Question: which of the 10 crystals with the half-Heusler structure has a maximum atomic spin moment of 0.76 μB, within 0.10 μB? I calculate the maximum atomic spin moment with PBE in GPAW, one candidate at a time. Table of density of states near the Fermi level for the candidates, taken from earlier calculations:

| candidate | DOS within 0.2 eV of the Fermi level (states/eV per atom) |
|---|---|
| VNiP | 0.88 |
| MnPdSb | 0.30 |
| MnPtSb | 0.30 |
| AlCoNi | 1.56 |
| MnCoSe | 0.61 |
| CoNiSi | 1.51 |
| TiFeSb | 0.94 |
| MnNiAs | 0.28 |
| TiFeSn | 0.98 |
| MnAuSn | 0.28 |

For crystals with the half-Heusler structure, earlier results suggest that the maximum atomic spin moment is mostly smaller where the density of states near the Fermi level is higher. I pick candidates on that basis.

The first crystal I calculate is MnCoSe, with a maximum atomic spin moment of 3.38 μB.

Too high. I switch to a higher density of states near the Fermi level, choosing AlCoNi at 1.56 states/eV per atom: 0.78 μB.

It matches 0.76 μB within the tolerance, so this is the crystal I wanted.